### Searching crystals of space group P4mm that contain oxygen for a target shear modulus

Using the unnamed code with PBEsol, shear modulus is calculated candidate by candidate to find which of 11 crystals of space group P4mm that contain oxygen reaches 38 GPa within 1 GPa. For each candidate, the formation energy from earlier calculations is shown below.

```
candidate     formation energy (eV/atom)
Th2BiIO2                         −2.4206
HfTiPb2O6                        −2.4743
Th2PIO2                          −2.5902
VCdO3                            −1.7460
Th2AsIO2                         −2.5847
Th2SbIO2                         −2.4949
TiSnPb2O6                        −1.9185
LaAg2BiSe2O2                     −1.3384
ZrTiPb2O6                        −2.4552
CaTi2PbO6                        −2.7889
W2SO5                            −1.8108
```

The choice of candidates relies on a trend from earlier results for crystals of space group P4mm that contain oxygen: a higher formation energy mostly goes with a lower shear modulus. We begin with Th2BiIO2, obtaining 48 GPa. Next is TiSnPb2O6, whose formation energy of −1.9185 eV/atom is higher. Its result is 53 GPa. This departure for TiSnPb2O6 shows that formation energy does not fully determine the outcome. We continue with the remaining candidates. Since the value is too high, LaAg2BiSe2O2 is tried next, having a higher formation energy of −1.3384 eV/atom. It yields 32 GPa. Next is VCdO3, whose formation energy of −1.7460 eV/atom is lower. Its result is 17 GPa. With VCdO3, the rule of thumb based on formation energy fails, and the result moves away from the target. The search continues. A lower formation energy is needed, and W2SO5 (−1.8108 eV/atom) is calculated next, returning 38 GPa. This identifies the crystal sought, which concludes the search.